Adjusting biaxial strain in the (001) plane to reach a set density for TaGa3 (I4/mmm)

The density of TaGa3 (I4/mmm) is to be brought to 10.59 g/cm³ (tolerance 0.03 g/cm³) by varying the biaxial strain in the (001) plane. Each run uses r2SCAN in the unnamed code. Available settings for the runs: -1.2, 0, +1.2 and +2.4 %. No other values can be run.

At 0 % the first run gives 10.41 g/cm³.

The value is too low. Stretching a crystal usually lowers its density, so the search moves to -1.2 %, which gives 10.61 g/cm³.

That meets the target 10.59 g/cm³ within tolerance. Search stopped after two runs.

Interpolation between runs puts exactly 10.59 g/cm³ at about -1.08 %.